Locating the biaxial strain in the (100) plane at which KCrO2 (C2/m) attains a given density

The aim was to find the biaxial strain in the (100) plane for which KCrO2 (C2/m) has a density of 4.475 g/cm³, to a tolerance of 0.010 g/cm³. Calculations were carried out with PBEsol in GPAW. Runs are available at -2, -1, 0, +1 and +2 % and at no other settings.

We began at +2 %, which yielded 4.275 g/cm³. The current result was too low, and given that stretching a crystal usually lowers its density, the appropriate next setting was +1 %. This run returned 4.321 g/cm³.

A straight line through the last two points reaches the target at about -2.3 %. The nearest available setting is -2 %, which gave 4.474 g/cm³. The result is within the tolerance, and no further runs were needed. In total the search took three runs.